The aim was to find the share of Ti replaced by Nb that brings the mean nearest-neighbour distance of TiC (rock salt) to 2.1668 Å, within 0.0030 Å. The calculations used SevenNet-0 in SevenNet. Runs can be performed at 0, 33.3, 66.7 and 100 %, and at no other setting.

The first run, at 100 %, gave 2.2523 Å. Starting at the limit of the range, the first run gave too high a value. The remaining settings all lie on one side of it. Of these, 33.3 % comes next. Its run gives 2.1755 Å. The last run approached the target but did not reach it. The next run, further along at 0 %, yielded 2.1676 Å. This meets the tolerance. In total, the search required three runs.